We look for the shear strain between [110] and [001] that brings the Fermi velocity of ZrNbN2 (P4/mmm) to 8.088 ×10⁵ m/s, with a tolerance of 0.006 ×10⁵ m/s. Each run uses optB88-vdW in CP2K. Only the settings 0, +1.12, +2.25 and +3.38 % are available for runs.

A first calculation at 0 % gives 8.105 ×10⁵ m/s. The first value is too high, and the setting behind it already lies at the edge of the range. The remaining candidates all lie on one side, and +2.25 % comes next. It yields 8.044 ×10⁵ m/s.

The last two runs, joined by a straight line, suggest about +0.6 %. The closest available choice is +1.12 %, and it yields 8.085 ×10⁵ m/s. The value is within the tolerance, and the search ends after three runs.